Net spin moment per atom outside the frozen 4f shells among crystals of space group Pnma

Our aim was to find a candidate among 9 crystals of space group Pnma with a net spin moment per atom outside the frozen 4f shells within 0.10 μB of 1.21 μB. The calculations were done one crystal at a time in VASP with PBE+U. From earlier calculations we already know the volume per atom for every candidate. These values are shown here:

```
candidate,volume per atom (Å³)
HoCrO3,11.27
NdEuCuS3,21.79
HoFeO3,11.44
TmCrO3,11.10
TbMnO3,11.80
ErNiO3,10.77
NdEuZn2Rh2,20.58
Gd2TbPd,28.72
GdDyPt,25.73
```

To pick candidates, we used a trend from earlier results for crystals of space group Pnma. There, a larger volume per atom mostly comes with a larger net spin moment per atom outside the frozen 4f shells.

First we calculated GdDyPt: 2.49 μB. Since this is too high, the next candidate should have a smaller volume per atom. We chose NdEuZn2Rh2 (20.58 Å³) and got 1.17 μB. Since this is within the tolerance of the target, we can stop here.